The task is to set the pressure so that the density of LaScAl2O6 (P4/mmm) is 5.431 g/cm³, give or take 0.020 g/cm³. We use PBE calculations in GPAW. Only the following settings are possible for the runs: 0, 5, 10 and 15 GPa.

The first run is at 0 GPa. It gives 5.305 g/cm³.

The result was too low, so the setting had to change. From physics, pressure raises the density. This points to 10 GPa, which gave 5.556 g/cm³.

A linear estimate from the last two runs gives about 5.0 GPa. The closest setting we have is 5 GPa. The run there gives 5.435 g/cm³.

So the target of 5.431 g/cm³ is met within the tolerance. It took three runs.

Table of all runs, in the order they were carried out:

```
pressure (GPa)  density (g/cm³)
0                         5.305
10                        5.556
5                         5.435
```